**Finding a given volume per atom among crystals of space group Cm that contain oxygen**

The task is to find, among 10 crystals of space group Cm that contain oxygen, one with a volume per atom of 11.24 Å³, within 0.20 Å³. Candidates are calculated one by one with MACE-MPA-0 in MACE. For guidance, here is the known mean atomic mass of each candidate:

```
candidate    mean atomic mass (u)
Ta2Nb4O15                      46
AlInO3                         38
Mg4Zn3O7                       29
ScInO3                         42
Y2TiSiO7                       33
Mg6Al3GaO12                    22
ZrTiSnPb3O9                    68
GeSn5O6                        64
CaNbVO6                        31
La3AlO6                        54
```

The choice is guided by earlier results. For crystals of space group Cm that contain oxygen, a higher mean atomic mass mostly means a larger volume per atom.

Y2TiSiO7 is calculated first and gives 14.32 Å³. This is too high. The next candidate should have a lower mean atomic mass. Mg6Al3GaO12, at 22 u, gives 11.10 Å³. This is within the tolerance. The search is complete.